For BSb (zinc blende), I'm looking for the share of Sb replaced by As that gives a longitudinal speed of sound of 7.2 km/s ± 0.1 km/s, using PBEsol in VASP. The settings we could run are 0, 25, 50, 75 and 100 %. Nothing in between was computed.

Starting point 25 %, result 6.3 km/s. That's too low, and one run doesn't show which way to go, so the next is at 0 %. It gives 6.0 km/s. That step went the wrong way. Trying 50 % on the other side gives 6.7 km/s. A straight line through the last two runs reaches the target at about 86 %. The nearest available setting is 75 %, which gives 7.1 km/s. Close enough to the target of 7.2 km/s. Done after four runs.